## Finding the biaxial strain in the (0001) plane that gives WMoSeS3 (P3m1) a chosen strain normal to the plane

For WMoSeS3 (P3m1), the strain normal to the plane should reach 0.66 %, within 0.07 %. The task is to find the biaxial strain in the (0001) plane at which this happens. Each run is a PET-OMAD-S+D3(BJ) calculation in UPET. Results can be computed for -1.6, -0.8, +0.8 and +1.6 %, but not for any other setting.

The first run, at +1.6 %, gives -0.73 %. So far the result is too low. Since a crystal that is stretched in a plane usually gets thinner across it, the next setting should be +0.8 %. The run with +0.8 % gives -0.37 %. I drew a straight line through the last two results. It meets the target at about -1.49 %. The nearest setting is -1.6 %, which gives 0.70 %. This is within the tolerance. The search is complete.